We search 11 crystals with the zinc-blende structure for one with a lattice parameter a of 5.551 Å. A deviation of up to 0.070 Å is accepted. Each candidate is calculated in turn with SevenNet-l3i5 in SevenNet 0.13.0.

We know the mean atomic mass of each candidate in advance. The table shows these values.

| candidate | mean atomic mass (u) |
|---|---|
| CuF | 41 |
| BN | 12 |
| AlN | 20 |
| NbP | 62 |
| TaAs | 128 |
| InP | 73 |
| GaN | 42 |
| TlBi | 207 |
| SiSn | 73 |
| InN | 64 |
| BP | 21 |

For crystals with the zinc-blende structure, earlier results link mean atomic mass and lattice parameter a. When the mean atomic mass is higher, the lattice parameter a is mostly larger as well. This guides the search.

The first candidate is SiSn. Its lattice parameter a comes out at 6.069 Å.

This is above the target. A lower mean atomic mass should help. GaN has a mean atomic mass of 42 u, and its result is 4.548 Å.

Drawing a straight line through the two latest results gives a mean atomic mass of about 62 u. The nearest candidate left is NbP, with a mean atomic mass of 62 u. Its result is 5.558 Å.

With 5.558 Å, NbP lies within the tolerance. The search ends after three runs.